Setting the mean nearest-neighbour distance of NiSb2O6 (P-31m) through the pressure

Which pressure brings the mean nearest-neighbour distance of NiSb2O6 (P-31m) to 2.001 Å within 0.001 Å? PBEsol runs in the unnamed plane-wave code decide it. Only 0, 1.5, 3, 4.5 and 6 GPa are available as settings.

First run at 0 GPa: 2.017 Å. Because pressure usually brings the atoms closer together and the current value is too high, 1.5 GPa is tried next. It gives 2.013 Å.

A straight line through the last two runs reaches the target near 6.0 GPa. The nearest available setting is 6 GPa, which gives 2.001 Å. That meets the target of 2.001 Å within tolerance after three runs. Search complete.